The goal is a density of 7.380 g/cm³ for ZnHgTeSe (R3m), give or take 0.010 g/cm³. The question is what biaxial strain in the (10-10) plane gets there. We use Stillinger-Weber calculations in LAMMPS 22 Jul 2025 to find out. Runs were possible at a fixed set of settings only. These were -4.5, -3, -1.5 and 0 %.

The first run is at 0 %. It gives 7.084 g/cm³. The search tries -1.5 % next and gets 7.178 g/cm³. The reason for this choice is simple. The value was too low, and stretching a crystal usually lowers its density. Fitting a straight line to the last two runs gives about -4.7 %. So the next run is at -4.5 %. It gives 7.374 g/cm³. The value is within the tolerance. No further runs are needed.